## The strain along [100] under uniaxial stress at which AlGaSbAs (Pmm2) reaches a given mean nearest-neighbour distance

Let us ask at what strain along [100] under uniaxial stress the mean nearest-neighbour distance of AlGaSbAs (Pmm2) equals 2.521 Å, allowing a tolerance of 0.001 Å. The answer comes from calculations with PBEsol, made in VASP 6.6.1. Only a discrete set of settings can be examined here, namely -2.25, -1.5, -0.75 and 0 %.

The first run, at -2.25 %, gives 2.512 Å. It helps here to recall that stretching a crystal usually moves its atoms apart. The value obtained so far is too low, so the next run uses -0.75 %, on the side this indicates, and yields 2.521 Å. With this result inside the tolerance, the search is complete. It took two runs.